## Biaxial strain in the (001) plane as a control on the volume per atom of FeNi2Pt (Pmm2)

We search for the biaxial strain in the (001) plane that brings the volume per atom of FeNi2Pt (Pmm2) to 12.12 Å³ within 0.01 Å³, using SevenNet-0 in SevenNet 0.13.0. Runs are available at -4.5, -3, -1.5 and 0 % and at no other setting.

The search begins at -3 %, which gives 12.16 Å³. With the value too high, the study turns to the side that the physics favours, because stretching a crystal usually gives it more volume. It runs -4.5 % and obtains 12.12 Å³. This is within the tolerance, so the search ends.